## Screening single layers that contain sulfur for a set ionisation energy

Candidate by candidate, PBEsol+D3 calculations in SIESTA test 8 single layers that contain sulfur for an ionisation energy within 0.03 eV of 6.09 eV. Earlier calculations already give the mean nearest-neighbour distance of each candidate, listed below.

| candidate | mean nearest-neighbour distance (Å) |
|---|---|
| In3Se2S | 2.5919 |
| GaS | 2.3402 |
| Bi2S3 | 2.7840 |
| Al2SeS | 2.3909 |
| Sb2S2O | 2.3256 |
| SnS2 | 2.5872 |
| As2S3 | 2.3034 |
| Sb2S3 | 2.7166 |

The search draws on a trend in earlier results for single layers that contain sulfur. Those with a larger mean nearest-neighbour distance mostly show a higher ionisation energy. First up is As2S3, yielding 5.52 eV. The result falls short. The next candidate, In3Se2S, has a larger mean nearest-neighbour distance of 2.5919 Å and yields 6.08 eV. With that, the search finds its crystal and ends.